The biaxial strain in the (001) plane at which the volume per atom of CoNi3Si8 (Cmmm) reaches 13.41 Å³, within 0.02 Å³, is sought here by calculations with MACE-MPA-0 in MACE. The settings considered here are restricted to 0, +1, +2 and +3 %.

At 0 %, a value of 13.27 Å³ is obtained. It is known that stretching a crystal usually gives it more volume. With the current value too low, the calculation was therefore repeated at +2 %, which yielded 13.54 Å³. From a straight line through the two most recent results, the target is expected at about +1.0 %. The run is made at +1 %, the nearest available setting, and gives 13.41 Å³. The required setting is +1 %, for which 13.41 Å³ is found.

The following table gathers every run reported here, in order of execution.

```
strain (%)  volume per atom (Å³)
0                          13.27
2                          13.54
1                          13.41
```